**Identifying a crystal with a prescribed band gap among crystals of four elements**

To find a crystal among 15 crystals of four elements whose band gap equals 4.005 eV within 0.200 eV, we calculated the band gap candidate by candidate using r2SCAN+D3(BJ) in GPAW 26.7.0. All calculations were performed on structures that had previously been relaxed with PBEsol.

For all candidates, the mean atomic mass is available in advance and is summarized below.

```
candidate	structure	mean atomic mass (u)
Li2GaPTe	P4/mmm	48
Mg4SiSnO8	F-43m	27
Si2GeSnO8	P1	31
Zn3Cd3Se5S	P3m1	80
Cs2Ag2Br3Cl3	Fmm2	83
AlGaPN	P3m1	35
GaIn2AsP2	Imm2	73
Ga2InAs2P	I-4m2	73
Ga2InAsN2	P3m1	60
Mg2HgSeS2	P3m1	65
SiGeN2O	Cc	29
CuAgAuSn	P3m1	122
AlGaInN3	P2_1	42
GaInBiAs	Pmm2	117
Al2Ga2As3N	Amm2	54
```

Earlier results for crystals of four elements link a higher mean atomic mass to a smaller band gap in most cases, and this tendency served as a guide in choosing among them.

The initial calculation, for GaIn2AsP2, gives 0.849 eV. This is below the target, so we turned to a crystal with a lower mean atomic mass, namely Mg4SiSnO8 (27 u), which gives 3.958 eV. With agreement within the tolerance, this crystal is the one sought, found after two runs.